The question is which biaxial strain in the (10-10) plane gives Al3CuIr (P3m1) a density of 7.43 g/cm³, within 0.02 g/cm³. It is answered by calculations with PBE, carried out in GPAW 26.7.0. Calculations are available only at the following settings: -3.6, -2.4, -1.2 and 0 %.

At -1.2 %, the first run yields 7.25 g/cm³. Because stretching a crystal usually lowers its density, a value that is too low points the search towards -3.6 %, where the result is 7.47 g/cm³.

The target is enclosed by the runs at -3.6 % and -1.2 %, so the search moves to -2.4 %. This gives 7.36 g/cm³. Neither -3.6 % nor -2.4 %, which are neighbouring settings, gives a result within the tolerance, although the target of 7.43 g/cm³ lies between their values. The better of the pair is -3.6 %, giving 7.47 g/cm³. Interpolating linearly, the target would be met at about -3.2 %.